Which of 9 crystals of space group R-3c has a density of states near the Fermi level of 0.539 states/eV per atom, within 0.020 states/eV per atom? To answer this, the density of states near the Fermi level of one candidate after another is calculated with PBE in SIESTA 5.4.2. The following table lists the candidates together with their known mean atomic mass.

```
candidate,mean atomic mass (u)
ZnWO3,59.4
Zr3N2,60.3
LiOsO3,49.0
RuH3,26.0
Zr3O,72.4
V2O3,30.0
FeCO3,23.2
ScTiO3,28.2
LiWO3,47.8
```

In earlier results for crystals of space group R-3c, candidates with a higher mean atomic mass have mostly had a lower density of states near the Fermi level. This is used here to narrow the choice.

For ZnWO3, the first candidate, the result is 0.439 states/eV per atom.

As the result falls short of the target, we turn to a crystal with a lower mean atomic mass, namely LiOsO3 (49.0 u), which yields 0.536 states/eV per atom.

This crystal is therefore the one that was looked for, and the search ends here.